**Adjusting biaxial strain in the (0001) plane to reach a target density in Ge2Bi2Te5 (P-3m1)**

This search finds the biaxial strain in the (0001) plane that brings the density of Ge2Bi2Te5 (P-3m1) to 7.199 g/cm³, with a tolerance of 0.007 g/cm³. All runs were done with r2SCAN+rVV10 in VASP. For this question, the choice is limited to -1.5, -1, -0.5 and 0 %, since those are the only settings at which runs are possible.

We start at 0 %. This gives 7.108 g/cm³. At this point the result is too low. It is known that stretching a crystal usually lowers its density. Following that, the next run uses -0.5 %, and the value there is 7.144 g/cm³. Since the last step moved toward the target without reaching it, we go further, to -1 %, and obtain 7.184 g/cm³. We moved toward the target but did not reach it, so we continue to -1.5 %. The result is 7.221 g/cm³. The target of 7.199 g/cm³ is bracketed by -1.5 % and -1 %, two neighbouring settings, and no available setting hits it within the tolerance. We report -1 % as the closest, at 7.184 g/cm³. Drawing a straight line between the two results gives a crossing at about -1.20 %.